The aim is to find the strain along [100] under uniaxial stress that brings the volume per atom of SiO2 (C222_1) to 15.55 Å³ within 0.02 Å³. We calculate this with PBE in the unnamed code. We compute this quantity only at -0.8, 0, +0.8 and +1.6 %.

We start at 0 % and obtain 15.70 Å³.

The value so far is too high. Since stretching a crystal usually gives it more volume, the next run uses -0.8 %, which gives 15.54 Å³.

This result lies within the tolerance, and the search ends.